Target effective hole mass: a search among crystals of space group P3m1 that contain nitrogen

We are looking among 11 crystals of space group P3m1 that contain nitrogen for one with an effective hole mass of 0.299 mₑ, give or take 0.060 mₑ. Candidates are calculated one by one with r2SCAN in the unnamed plane-wave code. Here is the band gap of each candidate, taken from earlier calculations:

| candidate | band gap (eV) |
|---|---|
| AlGa5N6 | 2.61 |
| ScIn5N6 | 0.58 |
| GaInBN3 | 1.23 |
| ScAl2N3 | 3.34 |
| ScGa5N6 | 2.47 |
| Al4GaIn7N12 | 0.84 |
| Sc4AlBN6 | 2.18 |
| Al3In2BN6 | 0.59 |
| AlGaBN3 | 3.40 |
| Y3Sc2InN6 | 0.87 |
| ScAl5N6 | 3.43 |

Earlier results for crystals of space group P3m1 that contain nitrogen show that a larger band gap mostly goes with a larger effective hole mass. We use that to guide the choice.

1. Starting with ScGa5N6, we get an effective hole mass of 0.587 mₑ.
2. Too high. Next is Sc4AlBN6, whose band gap is smaller at 2.18 eV, and it gives 4.692 mₑ.
3. The result for Sc4AlBN6 goes the opposite way from what the rule of thumb suggests. Clearly more than band gap is at play here. We keep going. Since the value is too high, we try ScIn5N6, which has a smaller band gap of 0.58 eV. Result: 0.300 mₑ.

This crystal fits the requirement, which wraps up the search after three runs.